### The ionisation energy of films with (0001) faces: a screening study

We search 11 films with (0001) faces for a crystal whose ionisation energy is 6.82 eV to within 0.20 eV. Each candidate is calculated separately with HSEsol, using VASP. Before these calculations, all structures were relaxed with a different method, PBEsol. For each candidate, the band gap is available from earlier calculations:

```
candidate         crystal structure                     film  band gap (eV)
Gd2SeO2(0001)                     –  12 Å, Se at the surface          1.702
Ge(0001)                   P6_3/mmc         13.1 Å, H-capped          0.870
SrCd2As2(0001)                P-3m1                    7.3 Å          1.029
Ge15As2N18(0001)                  –   8 Å, As at the surface          2.002
Ge15P2N18(0001)                   –    8 Å, P at the surface          2.098
MgGeO3(0001)                    R-3                   18.3 Å          5.532
Si3N4(0001)                  P6_3/m                    7.3 Å          3.216
Ge3N4(0001)                       –    8 Å, N at the surface          1.936
SnO2(0001)                   P3_221                   10.4 Å          3.319
Al2O3(0001)                    R-3c                    6.5 Å          6.782
Li2MgPb(0001)              P6_3/mmc                    4.3 Å          0.731
```

Earlier results for films with (0001) faces show that those with a larger band gap mostly have a higher ionisation energy, and we use this to guide the choice.

1. The search begins with Ge15P2N18(0001), for which the ionisation energy is 6.61 eV.
2. This is too low, so we move to a crystal with a larger band gap: Si3N4(0001), with 3.216 eV. It gives 6.68 eV.

This crystal therefore meets the target of 6.82 eV, and the search is complete.